**Selecting from crystals that contain palladium by their elastic constants C33**

Among 12 crystals that contain palladium, we look for one whose elastic constant C33 comes to 114 GPa, allowing 10 GPa. The elastic constant C33 is obtained with MACE-MPA-0 in MACE 0.3.16, candidate by candidate.

Each candidate has a formation energy known from earlier calculations. These values appear in the following table.

```json
[
  {"candidate": "Al2Au3Pd3", "structure": "R-3m", "formation energy (eV/atom)": -0.45},
  {"candidate": "Fe2PdRh", "structure": "P4/mmm", "formation energy (eV/atom)": -0.03},
  {"candidate": "Li4AlAgPd2", "structure": "R-3m", "formation energy (eV/atom)": -0.36},
  {"candidate": "GaPd4Ge", "structure": "P-6m2", "formation energy (eV/atom)": -0.51},
  {"candidate": "AgAuPd2Ge2", "structure": "P3m1", "formation energy (eV/atom)": -0.15},
  {"candidate": "FeNi2Pd", "structure": "R3m", "formation energy (eV/atom)": 0.06},
  {"candidate": "CuPdIr4", "structure": "P4/mmm", "formation energy (eV/atom)": 0.75},
  {"candidate": "Fe2CoNi8Pd", "structure": "P4/mmm", "formation energy (eV/atom)": -0.03},
  {"candidate": "MnCoPd", "structure": "P3m1", "formation energy (eV/atom)": 0.10},
  {"candidate": "PdPtRu2Si2", "structure": "P-6m2", "formation energy (eV/atom)": -0.32},
  {"candidate": "Fe5Co2Pd3", "structure": "P4/mmm", "formation energy (eV/atom)": -0.01},
  {"candidate": "SrPd2AsP", "structure": "I4mm", "formation energy (eV/atom)": -0.79}
]
```

In the search that follows, one guide is the trend seen earlier for crystals that contain palladium: where the formation energy is higher, the elastic constant C33 is mostly higher as well.

The first candidate is Fe5Co2Pd3, whose elastic constant C33 comes out at 206 GPa. Since the value exceeds the target, the search moves to Li4AlAgPd2, whose formation energy of -0.36 eV/atom is lower. Its result is 112 GPa. The crystal sought is therefore this one, found within the tolerance of the target after two runs.